# Selection by mean nearest-neighbour distance from crystals of three elements

Among 12 crystals of three elements, which one has a mean nearest-neighbour distance of 2.82 Å to within 0.03 Å? I find out by calculating candidates one by one with rVV10, in the unnamed code. Each candidate's mean atomic mass is given below. These values are known before the search starts.

| candidate | structure | mean atomic mass (u) |
|---|---|---|
| ZrSeS | P6_3mc | 67.4 |
| TaSnS4 | P-6m2 | 71.3 |
| B6PN5 | R32 | 13.8 |
| Pb2TeO | P-4m2 | 139.5 |
| Ga2NCl | P-6m2 | 47.2 |
| Ge2SeS | Pmc2_1 | 64.1 |
| CdSn5Se6 | Pmm2 | 98.3 |
| NbSeS | R3m | 68.0 |
| AlBAs2 | P3m1 | 46.9 |
| VMo3Te8 | Pm | 113.3 |
| Ga2Fe2Te5 | P-3m1 | 98.8 |
| PtSn3Te8 | P-3m1 | 131.0 |

Earlier results for crystals of three elements show that those with a higher mean atomic mass mostly have a larger mean nearest-neighbour distance, and I use this to guide the choice.

A first calculation, for Ga2Fe2Te5, gives a mean nearest-neighbour distance of 2.71 Å. Too low. I therefore pick VMo3Te8, whose mean atomic mass is higher at 113.3 u, and obtain 2.76 Å. From the last two results, a straight line points to a mean atomic mass of about 130.7 u. I take PtSn3Te8, whose mean atomic mass of 131.0 u is the closest remaining, and get 3.00 Å. The search ends without a match. From the results so far and the rule that guided the search, the wanted crystal should have a mean atomic mass between 113.3 u and 131.0 u, but none of the untried candidates falls in that range. The closest result was that of VMo3Te8, at 2.76 Å.